Screening crystals of two elements for a given minimum direct gap

Which of 14 crystals of two elements has a minimum direct gap of 6.378 eV, within 0.200 eV? The minimum direct gap is calculated for one candidate at a time, with LDA (VWN) in FLEUR. All structures were first relaxed with PBE. The values were then calculated on these structures.

The mean atomic mass is already available for each candidate. It is shown in the table.

| candidate | structure | mean atomic mass (u) |
|---|---|---|
| GaN | wurtzite | 41.9 |
| BaS | rock salt | 84.7 |
| BeSe | P4_2/mnm | 44.0 |
| Ga2O3 | P-3m1 | 37.5 |
| MgF2 | rutile | 20.8 |
| CsI | CsCl type | 129.9 |
| Sc2O3 | P-3m1 | 27.6 |
| PbTe | rock salt | 167.4 |
| GaF3 | R-3c | 31.7 |
| ZrO2 | I4_1/amd | 41.1 |
| AgP2 | P2_1/c | 56.6 |
| GaN | P6_3/mmc | 41.9 |
| RbF | rock salt | 52.2 |
| TeO3 | R-3c | 43.9 |

Among crystals of two elements, a higher mean atomic mass mostly goes with a smaller minimum direct gap, according to earlier results. The search made use of this.

The first calculation, for CsI, gives 3.423 eV. The value is too low. The search moves to a lower mean atomic mass. AgP2, with 56.6 u, gives 0.590 eV. Contrary to the rule of thumb, AgP2 gives a result further from the target. The mean atomic mass does not account for everything. The search continues. Since the result is too low, I chose a crystal with a lower mean atomic mass next, namely MgF2 (20.8 u), and it gives 6.484 eV. This is the crystal that was looked for. No further crystals were checked.